Among 12 crystals that contain chromium, one with a volume per atom of 9.378 Å³ is wanted. Results within 0.300 Å³ count as a match. The volume per atom comes from PBEsol calculations in the unnamed plane-wave code, done for one candidate after another. The table below shows the known mean atomic mass of each candidate.

```json
[
  {"candidate": "CrFe2 (P-3m1)", "mean atomic mass (u)": 55},
  {"candidate": "Hf2CrWN2 (P4mm)", "mean atomic mass (u)": 103},
  {"candidate": "LaCrPO (P4/nmm)", "mean atomic mass (u)": 59},
  {"candidate": "V2CrFe (Heusler)", "mean atomic mass (u)": 52},
  {"candidate": "Cr2WTeO12 (P4)", "mean atomic mass (u)": 38},
  {"candidate": "Nb8Cr (I4/mmm)", "mean atomic mass (u)": 88},
  {"candidate": "CrNi4 (I4/m)", "mean atomic mass (u)": 57},
  {"candidate": "Cs3VCr2F12 (Amm2)", "mean atomic mass (u)": 43},
  {"candidate": "CrMo3C2N2 (P-6m2)", "mean atomic mass (u)": 49},
  {"candidate": "LiMg6CrO8 (P4/mmm)", "mean atomic mass (u)": 21},
  {"candidate": "ScCrO3 (R3c)", "mean atomic mass (u)": 29},
  {"candidate": "KCrBiO3 (Imm2)", "mean atomic mass (u)": 58}
]
```

The choice of candidate follows earlier results. For crystals that contain chromium, the mean atomic mass and the volume per atom mostly rise together.

1. First, KCrBiO3 is calculated. The result is 14.664 Å³.
2. The last result is above the target. So I looked for a lower mean atomic mass. LiMg6CrO8 has a mean atomic mass of 21 u and gives 9.171 Å³.

This crystal meets the target. No further candidates need to be checked.